Here the question is which of 9 crystals that contain iridium reaches a formation energy of -0.93 eV/atom within 0.04 eV/atom, answered by calculating one candidate at a time with SCAN in GPAW. From earlier calculations, the mean nearest-neighbour distance is already known for every candidate. These values are collected below.

| candidate | structure | mean nearest-neighbour distance (Å) |
|---|---|---|
| LiIr | WC type | 2.61 |
| AlIr | CsCl type | 2.57 |
| CuIr | WC type | 2.63 |
| Nb6IrSn | Pm-3 | 2.61 |
| Al2Ir | antifluorite | 2.52 |
| Nb3Ir | Pm-3n | 2.64 |
| IrRu | WC type | 2.65 |
| MgZrInIr | F-43m | 2.84 |
| Al2PtIr | Heusler | 2.60 |

Earlier results for crystals that contain iridium show that those with a larger mean nearest-neighbour distance mostly have a higher formation energy. This trend guided the choice of candidates.

Calculation starts with IrRu, which gives -0.04 eV/atom. Too high. A crystal with a smaller mean nearest-neighbour distance is chosen, Al2Ir (2.52 Å), and gives -0.91 eV/atom. The search thus ends with this crystal, which meets the target within the tolerance.